Volume per atom of CdAs2 (I4_122) as a function of biaxial strain in the (001) plane

The aim is to find the biaxial strain in the (001) plane at which the volume per atom of CdAs2 (I4_122) reaches 24.3 Å³, within 0.1 Å³. This is determined by calculations with PBEsol in GPAW 26.7.0. The admissible settings for a run are limited to -3, -2, -1 and 0 %.

A first calculation at 0 % gives a value of 24.5 Å³. At this stage the result was too high. It is known that stretching a crystal usually gives it more volume. Accordingly, the search moved to -2 %, where the calculated value was 23.9 Å³.

A straight line through the last two runs reaches the target at about -0.7 %. The nearest available setting, -1 %, gives 24.2 Å³. As this is within the tolerance of the target value, no further runs were made. The search required three runs.

A complete list of the runs, in the order in which they were made, is given in the table below.

```
strain (%)  volume per atom (Å³)
0                           24.5
-2                          23.9
-1                          24.2
```